## Finding the pressure that gives ScAlP2 (P3m1) the wanted volume per atom

For ScAlP2 (P3m1) we search for the pressure that gives a volume per atom of 21.548 Å³ within 0.100 Å³. Each run is an LDA calculation in CP2K 2026.2. Runs are possible only at 0, 1, 2 and 4 GPa.

At 0 GPa the result is 22.380 Å³.
The value so far is too high. Since pressure lowers the volume per atom, the next setting to try is 1 GPa, which gives 22.096 Å³.
Fitting a straight line to the last two runs gives an estimate of about 2.9 GPa. We take 2 GPa, as close as we can get, and obtain 21.828 Å³.
From the last two runs, a straight line predicts the target at roughly 3.0 GPa. The nearest setting on offer is 4 GPa. It yields 21.334 Å³.
We stop here with no setting that works. The results for 2 GPa and 4 GPa lie on either side of 21.548 Å³, and these two settings are next to each other, so there is nothing in between to try. Neither is within the tolerance. The closest is 4 GPa, giving 21.334 Å³, and a straight line between the two results crosses the target at about 3.1 GPa.